We look for the pressure that gives GaInO3 (P6_3/mmc) a maximum zone-centre phonon frequency without LO shift of 681.2 cm⁻¹, within 2.0 cm⁻¹. Each run is a PBEsol calculation in VASP. Only the settings 0, 3, 6 and 9 GPa can be used for the runs.

Run 1 is at 0 GPa. We get 648.4 cm⁻¹. The first setting was at the edge of the range. Its result is too low. The remaining settings all lie on one side of it. Next comes 3 GPa, which gives 665.0 cm⁻¹.

A straight line through the last two runs reaches the target at about 5.9 GPa. The nearest available setting is 6 GPa. It gives 680.9 cm⁻¹. This is close enough to 681.2 cm⁻¹. We stop after three runs.